Among films with (111) faces, a crystal with the wanted surface energy

Which of these 8 films with (111) faces has a surface energy of 0.280 J/m², to within 0.040 J/m²? We work through them one at a time with PBE in GPAW. The following table collects the mean nearest-neighbour distance of the candidates from earlier calculations.

```
candidate,crystal structure,film,mean nearest-neighbour distance (Å)
BaF2(111),fluorite,7.2 Å,2.6507
Cs2PbCl6(111),Fm-3m,12.5 Å,2.8293
Cs2TeCl6(111),Fm-3m,18.7 Å,2.8301
NbZn3(111),Cu3Au type,4.5 Å,2.5875
LiZn(111),Fd-3m,17.8 Å,2.6213
Ag(111),fcc,4.8 Å,2.9304
NiCu2(111),fluorite,15.9 Å,2.3576
Rb2TeCl6(111),Fm-3m,12.2 Å,2.7868
```

A useful guide for films with (111) faces: in earlier results, a larger mean nearest-neighbour distance mostly came with a lower surface energy. We choose candidates with this in mind.

We begin with Rb2TeCl6(111) and obtain 0.044 J/m². The result is below the target. We move to a smaller mean nearest-neighbour distance and pick BaF2(111) (2.6507 Å), which gives 0.271 J/m². The result lies within the tolerance, so this crystal is the one we wanted.